Matching a target minimum optical phonon frequency within crystals of the NiAs type

Which of 11 crystals of the NiAs type has a minimum optical phonon frequency of 67 cm⁻¹, within 4 cm⁻¹? Runs with PET-OMAD-S in UPET test one candidate at a time.

Known values of mean nearest-neighbour distance from earlier calculations are given in the table for each candidate.

| candidate | mean nearest-neighbour distance (Å) |
|---|---|
| TiS | 2.448 |
| TiSn | 2.779 |
| InAs | 2.848 |
| ZrN | 2.274 |
| MoP | 2.446 |
| PdSn | 2.723 |
| NiTe | 2.620 |
| CoBi | 2.638 |
| PdGe | 2.551 |
| NiS | 2.340 |
| GeSn | 2.871 |

Earlier results for crystals of the NiAs type show a trend. Those with a larger mean nearest-neighbour distance mostly have a lower minimum optical phonon frequency. This guides the choice of candidates. ZrN is calculated first. The minimum optical phonon frequency is 174 cm⁻¹. The result is too high. Next is a crystal with a larger mean nearest-neighbour distance: PdSn, with 2.723 Å. It gives 112 cm⁻¹. Above the target. Next candidate: GeSn, with a larger mean nearest-neighbour distance of 2.871 Å. Result: 67 cm⁻¹. This crystal meets the target. The search is complete.